A search was made among 12 crystals of four elements for a band gap of 1.89 eV, within 0.09 eV, with each candidate calculated in turn using LDA in CP2K. The atomic positions and cell shapes were taken from an earlier relaxation with PBEsol.

For all candidates, the mean atomic mass was available beforehand. The values are listed below.

```
candidate,mean atomic mass (u)
ScAl2GaO6 (R3),26.5
Al2Ga2AsP3 (Pm),45.2
Al2GaInP4 (Cm),45.3
V4Co4SiGe3 (P-43m),57.1
YAl2Ga3N6 (P3m1),36.3
LaCuSeO (P4/nmm),74.4
MnCdSeS (R3m),69.6
GaInTeSe (Ima2),97.8
Tl4MoPbCl12 (R-3m),85.9
MnGaFeAs (P2_1),63.9
ZnGa4CdO8 (F-43m),41.8
CdFeNiPb (P4mm),108.5
```

The choice of candidates was guided by earlier results for crystals of four elements, in which the band gap was mostly smaller where the mean atomic mass was higher. The search began with V4Co4SiGe3, which gave a band gap of 0.58 eV. Being too low, the result led to the choice of YAl2Ga3N6, a crystal with a lower mean atomic mass of 36.3 u, which yielded 2.16 eV. By a linear estimate from the two latest results, the target corresponds to a mean atomic mass of about 39.9 u. The closest remaining candidate, ZnGa4CdO8 at 41.8 u, yielded 1.94 eV. The crystal was therefore the one sought, and the search concluded.